Calculations with PBEsol in VASP 6.6.1 were used to find the biaxial strain in the (010) plane at which the volume per atom of In3Cu5O4 (Cm) came to 15.54 Å³, to within 0.01 Å³. Runs were available for -3, -2, -1 and 0 %, and only for these.

Starting at -1 %, the calculation returned 15.45 Å³. The value so far was too low. Because stretching a crystal usually gives it more volume, the next run used 0 %, which gave 15.54 Å³. With this the target of 15.54 Å³ was met within the tolerance, and the search stopped.